A search through crystals of space group Fm-3m for a specific formation energy

We have 17 crystals of space group Fm-3m and want the one whose formation energy is -3.564 eV/atom, give or take 0.100 eV/atom. Each candidate is calculated separately with r2SCAN in VASP. The mean nearest-neighbour distance of every candidate is available from previous calculations, listed below.

```
candidate	mean nearest-neighbour distance (Å)
In2SnF6	2.22
Sr2PdWO6	2.13
Rb2CuPbBr6	2.87
NaBiF6	2.04
HfTaIr6	2.77
NiCu3	2.44
TiCoF6	1.89
VMo3	2.69
KTi2BiO6	2.11
Au7W	2.91
LaLuAl2O6	2.02
Cs2RbBiH6	2.50
AlCu3	2.50
Ba2SrSO6	2.01
Sr2ZrTiO6	2.15
Sr2NbAlO6	2.09
Cs2LiSbI6	3.24
```

Looking at earlier results for crystals of space group Fm-3m, the ones with a larger mean nearest-neighbour distance mostly show a higher formation energy, so the mean nearest-neighbour distance serves as a guide in the choice.

The first candidate is Sr2NbAlO6, and its formation energy comes out at -3.349 eV/atom. The result is above the target, so I moved to a crystal with a smaller mean nearest-neighbour distance, namely LaLuAl2O6 (2.02 Å). That gives -3.558 eV/atom. So this crystal is the one, found after two runs.